At which share of O replaced by S does the lattice parameter a of InCuO2 (R-3m) reach 3.3647 Å, within 0.0030 Å? We answer this with PET-OMat-S calculations in UPET 0.3.1. Calculations are available only at 0, 3.12, 6.25 and 12.5 %.

A first calculation at 3.12 % yields 3.3786 Å.

Too high, but the trend is not yet known. A second run at 0 % yields 3.3631 Å.

This meets the target of 3.3647 Å within tolerance, ending the search after two runs.